This section asks one question. What pressure gives SiGeSn2Se8 (P-1) a density of 5.758 g/cm³, within 0.020 g/cm³? Runs with PET-OMAD-S in UPET settle it. Only the settings 0, 1, 2 and 4 GPa are available for runs.

The first run, at 0 GPa, gives 5.532 g/cm³. A value that is too low calls for a change of setting. Since pressure raises the density, the change went toward 1 GPa. This gave 5.652 g/cm³.

The last two runs define a straight line. It meets the target near 1.9 GPa. The nearest setting we can use is 2 GPa, which gives 5.769 g/cm³. This is close enough to the target of 5.758 g/cm³. The search stops here.